### Locating a given minimum direct gap among crystals that contain lutetium

The question considered is which of 11 crystals that contain lutetium reaches a minimum direct gap of 1.08 eV, with a tolerance of 0.10 eV. The minimum direct gap is computed candidate by candidate, with PBE in CP2K 2026.2.

For reference, the formation energies of the candidates, taken from earlier calculations, are as follows.

| candidate | structure | formation energy (eV/atom) |
|---|---|---|
| LuYAl6O12 | P1 | -3.01 |
| NaLuO2 | I4_1/amd | -2.78 |
| LaLuO3 | P6_3/mmc | -3.43 |
| LaLuTl2S4 | C2/m | -1.52 |
| Lu2In3N5 | Immm | -0.54 |
| La2LuYO6 | Cm | -3.37 |
| Lu2TaNbO8 | C2 | -3.20 |
| Lu3GaO6 | R3 | -3.03 |
| La2LuAlO6 | P4/mmm | -3.10 |
| Lu3C2I | P-3m1 | -0.73 |
| LuNiP | half-Heusler | -0.95 |

Earlier results for crystals that contain lutetium show that those with a higher formation energy mostly have a smaller minimum direct gap. This guides the choice of the next candidate.

The first candidate is Lu3GaO6, with a minimum direct gap of 3.65 eV. The value is above the target. Next comes a crystal with a higher formation energy: Lu3C2I, at -0.73 eV/atom. Its result is 0.42 eV. On a straight line through the last two points, the target corresponds to a formation energy of approximately -1.20 eV/atom. The nearest remaining crystal, LuNiP (-0.95 eV/atom), gives 1.10 eV. With this result the target of 1.08 eV is met within the tolerance, and this crystal is therefore the answer.